Band gap of PbO (single layer) as a function of biaxial strain in its plane

This search finds the biaxial strain in its plane that brings the band gap of PbO (single layer) to 4.915 eV, with a tolerance of 0.004 eV. All runs were done with GLLB-SC in GPAW. Before these calculations, all structures had been relaxed with PBEsol. For this question, the choice is limited to 0, +0.5, +1 and +1.5 %, since those are the only settings at which runs are possible.

Run 1 is at +0.5 % and yields 4.946 eV.

Since the value is too high and one run says nothing about direction, we add a run at 0 %, which yields 4.917 eV. That result is close enough to the target, and the search ends.